Runs with PBEsol in GPAW 26.7.0 are to find the strain along [100] under uniaxial stress at which the mean nearest-neighbour distance of La2Ga8Co (P4/mmm) is 2.788 Å, within 0.001 Å. Settings other than -2, -1, 0, +1 and +2 % cannot be run.

At 0 % the result is 2.798 Å. Value too high. Because stretching a crystal usually moves its atoms apart, the search moves to −2 %. Result: 2.777 Å. A straight line through the last two runs reaches the target near −1.0 %. The nearest available setting is −1 %, which gives 2.787 Å. The target of 2.788 Å is met within tolerance, so the search stops here.

The runs are collected in the table below, earliest first.

```
strain (%)  mean nearest-neighbour distance (Å)
0                                         2.798
−2                                        2.777
−1                                        2.787
```